Objective: find the share of Si replaced by Sn at which the volume per atom of Si3Ge3N8 (C2) reaches 12.1 Å³ within 0.1 Å³. Each run is a PET-MAD-S 1.6 calculation in UPET. Runs are available only at the following settings: 0, 33.3, 66.7 and 100 %.

The initial calculation at 100 % yields 13.1 Å³. Run 1 was made at an extreme setting, and its result was too high. The search therefore continues on one side only, with 66.7 %. Result: 12.1 Å³. This value lies within the tolerance around the target of 12.1 Å³, so the search stops here.